To find the biaxial strain in the (0001) plane that brings the mean nearest-neighbour distance of ZrNb3C4 (R-3m) to 2.230 Å, within a tolerance of 0.001 Å, a sequence of PBEsol calculations was run with Quantum ESPRESSO 7.5. It should be kept in mind that the available settings are limited to -1, 0, +1 and +2 %.

At 0 %, the initial calculation yields 2.240 Å.

The result so far was too high, and since stretching a crystal usually moves its atoms apart, the next run used -1 %, which gave 2.230 Å.

The result is therefore close enough to the target, and the search concluded after two runs.